## The formation energy of crystals that contain lanthanum and the search for a target value

Sought: a crystal among 11 crystals that contain lanthanum with a formation energy of -2.3910 eV/atom, to within 0.0900 eV/atom. Calculations use r2SCAN in the unnamed code, one candidate after another. Earlier calculations give the volume per atom of each candidate, as listed below.

```
candidate,structure,volume per atom (Å³)
La2TiInO6,R-3,13.2
LaAl2FeO6,I-42m,10.1
LaNiHgSi,Cmmm,20.6
La3Pt3Bi4,I-43d,26.8
LaLu2BiO6,P-3m1,15.9
LaAlO3,P3m1,13.5
LaInCu2O4,C2/m,15.9
La2BeSb2S,P-6m2,34.9
LaAgO2,P6_3/mmc,19.4
La4InGe4Sn,P4/m,26.6
LaTaTe4,Cmc2_1,33.2
```

Within crystals that contain lanthanum, volume per atom and formation energy mostly rise together in earlier results, with a larger volume per atom giving a higher formation energy. This guides which candidate comes next.

The search starts with La3Pt3Bi4, which gives -1.0250 eV/atom.

Too high, so the search moves to a smaller volume per atom. LaLu2BiO6, at 15.9 Å³, gives -3.0940 eV/atom.

A linear estimate puts the target near a volume per atom of 19.6 Å³, so LaAgO2, the nearest remaining at 19.4 Å³, comes next. The result is -2.3708 eV/atom.

This crystal meets the target within the tolerance, which ends the search.